Which pressure brings the density of Fe2O3 (corundum) to 6.13 g/cm³, within 0.01 g/cm³, was established by successive PBE calculations with the unnamed plane-wave code. Calculations are available only at 0, 0.3, 0.7, 1.5, 3 and 5 GPa, so the search is confined to these settings.

The first calculation, at 5 GPa, gives 6.17 g/cm³. It is known that pressure raises the density. As the result so far was too high, the search continued with 1.5 GPa, yielding 6.10 g/cm³.

From the last two runs, a linear estimate puts the target at roughly 3.00 GPa. The closest setting that can be used is 3 GPa, where the value is 6.13 g/cm³. That result falls within the tolerance, which brought the search to an end.